The question is at which share of Se replaced by Te the density of PdSe2 (Pa-3) reaches 7.666 g/cm³, within 0.060 g/cm³. I answer it with PBEsol calculations in the unnamed plane-wave code. My calculations are restricted to the settings 0, 25, 50, 87.5 and 100 %, so I cannot evaluate any value in between.

I start at 50 %. The result is 8.087 g/cm³. This is too high. With only one run, I cannot tell which way to go, so I try 100 % next. It gives 8.456 g/cm³.

That was the wrong direction. Next I take 0 %, on the other side, with a result of 7.545 g/cm³. I estimate the target at about 13 % with a straight line through the previous two runs. Running at 25 %, the nearest setting, I obtain 7.825 g/cm³. Between 0 % and 25 % there is no further setting to try, and the target of 7.666 g/cm³ falls between their results. Neither is within the tolerance. Closest: 0 %, giving 7.545 g/cm³. Linear estimate for the target: about 11 %.